At what biaxial strain in the (001) plane does the density of Si2GeO6 (C2) come to 2.97 g/cm³, within 0.01 g/cm³? Calculations with PBE in CP2K answer this. The runs are restricted to 0, +1, +2 and +3 %.

The search starts at +1 %, with 3.07 g/cm³. The result is too high, and because stretching a crystal usually lowers its density, the correction points toward +2 %. The run there gives 3.02 g/cm³. A linear estimate places the target at about +3.0 %. The run at the nearest setting, +3 %, yields 2.97 g/cm³. The target of 2.97 g/cm³ is thus met within the tolerance.